Search among crystals of space group P4/nmm for a specified effective electron mass

From a set of 13 crystals of space group P4/nmm, a crystal with an effective electron mass of 0.564 mₑ (tolerance 0.010 mₑ) is sought. The calculations are carried out with rVV10 in the unnamed code, for one candidate at a time. The table below shows the minimum direct gap of each candidate, as obtained in earlier calculations.

```
candidate,minimum direct gap (eV)
BaSnBr4,2.62
MgSnS2,1.04
PbO,1.99
CdSnO2,1.38
SnPbBr4,1.57
ZnGeO2,2.13
SrSnBr4,2.63
SnPbF4,3.34
ZnGeSn2O4,0.99
GeSnBr4,1.37
Pb2SeS,0.36
CdPbPF,0.98
SnPbCl4,2.24
```

The search is guided by earlier results for crystals of space group P4/nmm: in these, a larger minimum direct gap is mostly accompanied by a larger effective electron mass. The search begins with MgSnS2, for which the calculated effective electron mass is 0.521 mₑ. This lies below the target. With its larger minimum direct gap of 1.37 eV, GeSnBr4 is calculated next and gives 0.336 mₑ. The result for GeSnBr4 moved away from the target, contrary to the rule of thumb, which shows that the minimum direct gap alone does not decide the outcome. The search continues. With the value too low, BaSnBr4 is chosen next for its larger minimum direct gap of 2.62 eV. The calculation returns 0.555 mₑ. This crystal therefore meets the target of 0.564 mₑ within the tolerance and is the one sought.